Matching a wanted band gap among crystals of space group P4_2/mnm

The task is to find, among 9 crystals of space group P4_2/mnm, a crystal whose band gap is 0.786 eV to within 0.100 eV. Each candidate is calculated in turn with LDA, using GPAW.

For every candidate the mean nearest-neighbour distance is known from earlier calculations, and the table below summarises these values.

```
candidate  mean nearest-neighbour distance (Å)
MgO                                       1.93
BaO                                       2.53
AlP                                       2.34
MoO2                                      1.93
AlAs                                      2.42
AlSb                                      2.63
TiO2                                      1.93
ZnSe                                      2.38
AlN                                       1.86
```

Among crystals of space group P4_2/mnm, earlier results show that the band gap is mostly smaller when the mean nearest-neighbour distance is larger, which gives us a sensible order in which to test the candidates.

As a first candidate we take ZnSe, which gives 1.421 eV. The result lies above the target. Following the rule of thumb, we pick a crystal whose mean nearest-neighbour distance is larger, namely BaO (2.53 Å), and obtain 1.464 eV. Against our expectation, the result for BaO moved away from the target, a reminder that the mean nearest-neighbour distance is only a rough guide. The search continues. Because the value is above the target, we look for a larger mean nearest-neighbour distance and take AlSb (2.63 Å). Its result is 0.739 eV. The search among the crystals is complete, since this one meets the target of 0.786 eV.